## Finding a crystal of chosen ionisation energy among single layers that contain iodine

This brief searches 10 single layers that contain iodine for an ionisation energy of 7.4 eV within 0.1 eV. Candidates are calculated one by one with HSE06@PBE in GPAW. The crystal structures had been relaxed beforehand with r2SCAN. Earlier calculations supply the band gap for the candidates, tabulated here.

```json
[
  {"candidate": "ZrI2", "band gap (eV)": 0.85},
  {"candidate": "ZrTe2I2", "band gap (eV)": 1.85},
  {"candidate": "CaI2", "band gap (eV)": 5.19},
  {"candidate": "KI", "band gap (eV)": 4.96},
  {"candidate": "HgI2", "band gap (eV)": 2.82},
  {"candidate": "NbS2I2", "band gap (eV)": 2.37},
  {"candidate": "InI3", "band gap (eV)": 2.71},
  {"candidate": "SbI3", "band gap (eV)": 2.83},
  {"candidate": "InI", "band gap (eV)": 2.81},
  {"candidate": "PbI2", "band gap (eV)": 3.19}
]
```

The choice is guided by earlier results for single layers that contain iodine: where the band gap is larger, the ionisation energy is mostly higher too. First comes KI. Its ionisation energy is 6.4 eV. As the value is below the target, CaI2 is chosen next for its larger band gap of 5.19 eV. It yields 7.4 eV. That matches the target of 7.4 eV within the tolerance, so this is the crystal looked for, found after two runs.